The task: find the pressure at which CaMn2Sb2 (P-3m1) has a lattice parameter c of 7.2882 Å, give or take 0.0100 Å. Calculations with PBE, run in VASP 6.6.1, will answer it. Keep in mind that runs can only be done at the following settings: 0, 2, 4 and 6 GPa.

As a first run, we take 0 GPa. This gives 7.4641 Å.

So far the value is too high. Since pressure usually shortens the lattice parameters, the next setting should lie on the side this points to, so we try 2 GPa. It gives 7.3649 Å.

From the last two runs, a linear estimate puts the target at roughly 3.5 GPa. We take 4 GPa, the nearest available setting, and obtain 7.2851 Å.

That is within the tolerance of the target, so the search is finished.

Below, each run from the steps above appears once, in the same order as in the text.

| pressure (GPa) | c (Å) |
|---|---|
| 0 | 7.4641 |
| 2 | 7.3649 |
| 4 | 7.2851 |